The density of BeSe (zinc blende) as a function of share of Se replaced by Te

For BeSe (zinc blende) I wanted the share of Se replaced by Te at which the density reaches 4.36 g/cm³, within 0.04 g/cm³. I searched for it with PET-OMat-S calculations in UPET 0.3.1. Runs can be done at 0, 16.7, 50, 83.3 and 100 % and at no other setting.

I began with a run at 50 % and got 4.68 g/cm³. The value is too high, and one run alone does not show the direction. A second run at 83.3 % gave 4.90 g/cm³. Drawing a straight line through the last two results, I expected the target near 2 %. The closest setting I could use was 0 %, which gave 4.21 g/cm³. Following a straight line through the last two runs leads to about 18 %. The nearest available setting, 16.7 %, gave 4.38 g/cm³. Since this lies within the tolerance, no further runs were needed. The search took four runs in total.